Which crystal has a formation energy of −0.28 eV/atom, within 0.02 eV/atom? There are 11 crystals that contain aluminium to choose from. We calculate the formation energy for one at a time, with PBE in SIESTA 5.4.2. We already know the volume per atom of every candidate from earlier calculations. The values are as follows.

```
candidate           volume per atom (Å³)
AlCuTe2 (I-42d)                    28.66
AlGa5P6 (Cm)                       21.29
Nb4AlC3 (P6_3/mmc)                 13.09
Al3NiCu3 (Cm)                      12.82
AlSn3 (P-6m2)                      26.02
AlRh (CsCl type)                   13.62
Al3Cu3Ir2 (P-6m2)                  14.88
Al2SbAs2P (Imm2)                   26.33
AlGa5Sb6 (Cm)                      30.52
Al4As3N (Amm2)                     19.93
Al6GaAs7 (I-4m2)                   23.83
```

Earlier results for crystals that contain aluminium show that those with a larger volume per atom mostly have a higher formation energy. We use this to choose the next candidate.

Start with Al6GaAs7. Its formation energy is −0.49 eV/atom. The value falls short of the target. Next is AlCuTe2, with a larger volume per atom, namely 28.66 Å³. The calculation gives −0.28 eV/atom. This is the crystal sought. We found it after two runs.